Which of 12 crystals that contain zinc has a density of 4.23 g/cm³, within 0.07 g/cm³? We calculate the density one candidate at a time with PET-OMat-S+D3(BJ) in UPET.

For guidance, the known mean atomic mass of every candidate is listed here.

```
candidate	structure	mean atomic mass (u)
Mg4ZnO5	I4/mmm	24
Zn2CdHgTe2Se2	Pmm2	107
Zn2Hg3Te4Se	Cm	132
MgZn2Te2Se	I-4m2	82
MgZn2CdSe4	P3m1	73
Mg3ZnO4	Cmmm	25
Cs2ZnPbBr6	I4/m	102
ZnBeCdHgS4	Cm	64
ZnTe	P6_3mc	96
ZnGeN2	P3m1	42
Zn3Cd8HgSe10S2	P1	90
ZnIn4CdSe8	C2	91
```

The choice is guided by earlier results for crystals that contain zinc: where the mean atomic mass is higher, the density is mostly higher as well.

A first run on Mg3ZnO4 yields 4.42 g/cm³. The value lies above the target. Next is Mg4ZnO5, whose mean atomic mass of 24 u is lower, and it gives 4.25 g/cm³. This crystal is the one sought, so the search ends after two runs.